# Controlling the density of AlB3N4 (P-6m2) through the pressure

Calculations with PBE+D3(BJ) in the unnamed code were used to establish the pressure at which AlB3N4 (P-6m2) attained a density of 2.68 g/cm³, with a tolerance of 0.01 g/cm³. The grid of settings comprised 0, 2, 4, 6 and 8 GPa only.

Starting at 0 GPa, we obtained 2.32 g/cm³. The result was too low. It is known that pressure raises the density. The search therefore moved to 2 GPa, and this run gave 2.46 g/cm³. According to a linear estimate based on the last two runs, the target lay at about 5.1 GPa. The next run was therefore made at 6 GPa, giving 2.64 g/cm³. The change was in the right direction but insufficient. Continuing to 8 GPa gave 2.71 g/cm³. Although the target of 2.68 g/cm³ fell between the results of the adjacent settings 6 GPa and 8 GPa, neither was within the tolerance. The nearest result was 2.71 g/cm³, obtained with 8 GPa. Interpolating linearly gave an estimate of about 7.1 GPa for the target.